## Selection of a crystal by transverse speed of sound from crystals that contain arsenic

This search runs through 9 crystals that contain arsenic one at a time, calculating the transverse speed of sound with PBEsol in the unnamed plane-wave code, until one gives 2.916 km/s within 0.050 km/s.

The table lists the mean nearest-neighbour distance of every candidate, taken from earlier calculations.

| candidate | structure | mean nearest-neighbour distance (Å) |
|---|---|---|
| ScZnAsSe | R3m | 2.48 |
| Al6Sb2AsP3 | P3m1 | 2.43 |
| Ga3In3Sb5As | Cm | 2.62 |
| Ga5AsP4 | Cm | 2.36 |
| Si3As3N | P6_3/m | 2.01 |
| Al6SbAs4P | P3m1 | 2.46 |
| MgPbAsP | I2_12_12_1 | 2.58 |
| AlIn2As2P | Cm | 2.46 |
| AlGa2In3As2P4 | Cm | 2.44 |

Previous results on crystals that contain arsenic indicate that the transverse speed of sound is mostly lower when the mean nearest-neighbour distance is larger. This trend directs the search. The calculation for ScZnAsSe comes first and yields 1.643 km/s. Since the value is below the target, the search moves to a smaller mean nearest-neighbour distance. Si3As3N, at 2.01 Å, yields 2.910 km/s. This matches 2.916 km/s within the tolerance. The search ends here.